What we set out to find was the share of As replaced by P that brought the mean nearest-neighbour distance of SrZn2SbAs (P3m1) to 2.665 Å within 0.004 Å, using PBEsol calculations in VASP. Only the settings 0, 33.3, 66.7 and 100 % are admissible for the calculations.

To begin with we ran at 66.7 %, and the result was 2.649 Å. The value so far was too low. One point could not tell us the direction, so a second run at 100 % was needed, and it gave 2.635 Å.

We drew a straight line through the last two points, which hit the target near 29 %. We ran at 33.3 %, the closest setting we had, and got 2.665 Å. That was within the tolerance, so we stopped there.